Tuning the minimum direct gap of InB2P3 (R3) by biaxial strain in the (11-20) plane

The minimum direct gap of InB2P3 (R3) is to reach 0.582 eV, within 0.020 eV, by a suitable choice of biaxial strain in the (11-20) plane. Calculations with PBE+D3 in SIESTA 5.4.2 find it. A separate method, PBE, was used to relax the structures first. The search is restricted to -1, 0, +1 and +2 %, since no other settings can be run.

The first run, at +2 %, gives 0.421 eV. The first run, at an end of the range, falls short, so the remaining candidates all lie on one side of it. The next, +1 %, yields 0.588 eV. Close enough to 0.582 eV, within the tolerance. Done.